How the mean nearest-neighbour distance of In2Ge2O7 (Fd-3m) depends on biaxial strain in the (001) plane

I ran LDA in Quantum ESPRESSO 7.5 to find the biaxial strain in the (001) plane at which In2Ge2O7 (Fd-3m) reaches a mean nearest-neighbour distance of 1.9333 Å. The tolerance was 0.0020 Å. Any run would have to use one of -2, -1, 0, +1 and +2 %.

The first run, at -1 %, gives 1.9253 Å.

The current value is too low. The relevant fact here is that stretching a crystal usually moves its atoms apart. Following it, the next setting is 0 %. That run gives 1.9345 Å. That is close enough to the target of 1.9333 Å, and I stopped there.